Target: a lattice parameter c of 5.853 Å for LaLuO3 (P3m1), with a tolerance of 0.020 Å. We vary the pressure and calculate each case with PBEsol in SIESTA. The settings we can actually compute are 0, 4, 8 and 16 GPa, and no others.

Run one, at 16 GPa: 5.522 Å.

The current value is too low, and pressure usually shortens the lattice parameters. So the next run uses 8 GPa. The result is 5.677 Å.

The linear estimate from the last two runs is about -1.1 GPa. The nearest setting we can use is 0 GPa: 5.861 Å.

That is inside the tolerance. No further runs are needed.